Choice of biaxial strain in the (0001) plane for a target volume per atom in CdH2O2 (P-3m1)

Problem: at which biaxial strain in the (0001) plane does the volume per atom of CdH2O2 (P-3m1) reach 9.543 Å³, within 0.020 Å³? Calculations with PET-OMAD-S+D3(BJ) in UPET answer this. The set of settings for which results can be obtained is limited to -1, 0, +1 and +2 %.

The search begins at 0 %, where the value is 9.431 Å³.

The current result is too low. It is known that stretching a crystal usually gives it more volume. The search therefore moves to +2 %, which yields 9.630 Å³.

Fitting a straight line to the last two runs gives roughly +1.1 %. The closest setting is +1 %, where the value is 9.533 Å³.

The result lies within the tolerance, and the search stops here, after three runs.

The table below collects every run described so far, in the sequence in which they were performed.

| strain (%) | volume per atom (Å³) |
|---|---|
| 0 | 9.431 |
| 2 | 9.630 |
| 1 | 9.533 |